Calculations with PBE in CP2K 2026.2 are used to find a suitable pressure for Sc (hcp). The target is a lattice parameter a of 3.27 Å. The tolerance is 0.01 Å. Only the settings 0, 1.5, 3 and 4.5 GPa are available for runs.

The first run is at 0 GPa. It gives 3.32 Å.

The value so far is too high. Since pressure usually shortens the lattice parameters, the next setting is taken from the side this points to. That setting is 3 GPa. It gives 3.27 Å.

The target of 3.27 Å is reached within the tolerance. The search stops after two runs.